Which strain along [100] under uniaxial stress gives ThGeO4 (I4_1/amd) a band gap of 3.78 eV, within 0.01 eV? Runs with LDA in VASP 6.6.1 settle it. Atomic positions and cells were first relaxed with r2SCAN. The search is limited to -3, -2, -1 and 0 %, as runs at other settings are not possible.

The first run, at 0 %, gives 3.96 eV.

Starting at the extreme setting left a value that is too high. Every remaining setting lies on one side. The next run uses -2 % and gives 3.85 eV.

By a straight line through the last two points, the target lies at about -3.3 %. -3 % is the nearest setting and gives 3.78 eV.

The result lies within the tolerance, so no further run is needed.